**Finding the biaxial strain in the (0001) plane that gives Si3GeSn4 (R3m) the wanted mean nearest-neighbour distance**

Question for this entry: at which biaxial strain in the (0001) plane does the mean nearest-neighbour distance of Si3GeSn4 (R3m) come to 2.5889 Å (within 0.0006 Å)? I answer it with PET-OMat-S runs in UPET. The settings open to me are -1, -0.5, 0, +0.5 and +1 %, and nothing else.

First setting tried: -0.5 %. Result: 2.5832 Å. The current value is too low, and stretching a crystal usually moves its atoms apart. That points me to 0 %, which came out at 2.5857 Å.

The linear estimate from the last two runs is about +0.64 %. I used +0.5 %, the closest setting, and got 2.5886 Å. +0.5 % gives 2.5886 Å and meets the target of 2.5889 Å. Total: three runs.